At what biaxial strain in the (100) plane does the mean nearest-neighbour distance of Co2SiSn (Imm2) reach 2.3895 Å, within 0.0020 Å? Calculations with MACE-MPA-0 in MACE 0.3.16 are used to answer this. The available settings are limited to -3, -2, -1 and 0 %.

At 0 %, the first run yields 2.4058 Å. So far the value is too high. The next setting, −2 %, is chosen on the side indicated by the fact that stretching a crystal usually moves its atoms apart, and it gives 2.3923 Å. The last step went in the right direction but not far enough, so the next run is at −3 %. It gives 2.3847 Å. Since 2.3895 Å falls between the results for the neighbouring settings −3 % and −2 %, and neither result is within the tolerance, no setting is accepted. The closest is −2 %, with 2.3923 Å. A straight line through both results meets the target at about −2.4 %.